Which of 14 crystals of space group Pm that contain oxygen has a transverse speed of sound of 3.809 km/s, within 0.100 km/s? We calculate the transverse speed of sound one candidate at a time with PBEsol in the unnamed code. From earlier calculations, the candidates have the following values of volume per atom.

```
candidate    volume per atom (Å³)
GdY3Sc4O12                 12.114
BiSbAs2O8                  14.717
Al2Cu2S3O                  14.911
TaNbV2O10                  12.918
Mg4ZnCdO6                  10.055
Al2Cu2SO3                  11.118
WMoSn2O10                  16.089
Bi4IBr3O4                  22.337
Y2Au2SO3                   17.459
YCd2BiBr2O4                21.031
Lu3YO6                     12.687
La3YO6                     15.311
LaLu2YO6                   13.602
HfGeSn2O8                  13.050
```

In earlier results for crystals of space group Pm that contain oxygen, candidates with a larger volume per atom were mostly those with a lower transverse speed of sound. This informs which one we try next.

We start with YCd2BiBr2O4, which gives 1.589 km/s. The result is below the target. Next is GdY3Sc4O12, with a smaller volume per atom of 12.114 Å³, giving 3.967 km/s. By a linear estimate the target lies at a volume per atom of about 12.706 Å³. Lu3YO6 (12.687 Å³) is the nearest candidate left and gives 2.275 km/s. After three runs, the search ends without a match. The results so far, together with the rule guiding the search, place the wanted volume per atom between 12.114 Å³ and 12.687 Å³, but none of the untried candidates falls in that range. The closest result was that of GdY3Sc4O12, at 3.967 km/s.